We're looking through 14 crystals of space group P3m1 for a shear modulus of 34 GPa, with a tolerance of 5 GPa. The shear modulus of each candidate is calculated with PET-OMat-S in UPET 0.3.1 as we go.

Earlier calculations have the mean nearest-neighbour distance for all the candidates, listed below.

```
candidate    mean nearest-neighbour distance (Å)
MnFe2Co7                                  2.4588
MgCd3Te2Se2                               2.7379
Al6Pt3Ir                                  2.5252
Zr4Nb2C3N3                                2.2829
In6SbAs4P                                 2.6710
Si4GeC5                                   1.9031
Ga3SbAs2                                  2.5208
ZrHf4NbN6                                 2.2481
Al3Ga3As5P                                2.4575
InB2AsP2                                  2.1069
AlGaIn2As4                                2.5536
TiMoGe                                    2.6144
Y2MgAu2Sn                                 2.8675
Ni4Cu5Sn3                                 2.5895
```

Earlier results for crystals of space group P3m1 show that those with a larger mean nearest-neighbour distance mostly have a lower shear modulus, so we use that to choose.

The first candidate is MgCd3Te2Se2, and it gives 14 GPa.

Below the target. Next is TiMoGe, whose mean nearest-neighbour distance is smaller at 2.6144 Å, giving 27 GPa.

Taking a straight line through the last two results, the target lands at a mean nearest-neighbour distance near 2.5479 Å, so we try AlGaIn2As4, at 2.5536 Å, and get 30 GPa.

So this is the crystal we were looking for.